The aim here is to find the pressure at which the mean nearest-neighbour distance of YCoIr4 (Cmmm) comes to 2.561 Å, within 0.002 Å. Each step is a PET-OMat-S calculation run in UPET 0.3.1. Since calculations could be done at 0, 2.5, 5 and 10 GPa only, the question must be answered among these values.

At 0 GPa, the starting point, the result is 2.594 Å.
With the value too high, the relevant fact is that pressure usually brings the atoms closer together. Accordingly the next run uses 2.5 GPa, giving 2.585 Å.
From a straight line through the two latest points, the target should lie at roughly 9.2 GPa. A run at 10 GPa, the nearest setting to this, yields 2.560 Å.
This is within the tolerance, so the search ends here.

All of the calculations mentioned so far appear below, listed in the order in which they were run.

| pressure (GPa) | mean nearest-neighbour distance (Å) |
|---|---|
| 0 | 2.594 |
| 2.5 | 2.585 |
| 10 | 2.560 |